This study addressed the biaxial strain in the (100) plane required for a density of 16.34 g/cm³ in TaCoIrRu (Pmmm), within 0.01 g/cm³. The density was calculated with PBEsol using GPAW. Only the settings -1.5, -1, -0.5 and 0 % were available for the calculations.

The starting point was −1.5 %, with a result of 16.50 g/cm³. It is known that stretching a crystal usually lowers its density. As the current value was too high, −0.5 % was tried next and yielded 16.34 g/cm³. The target of 16.34 g/cm³ was thus met within the tolerance, and no further runs were made.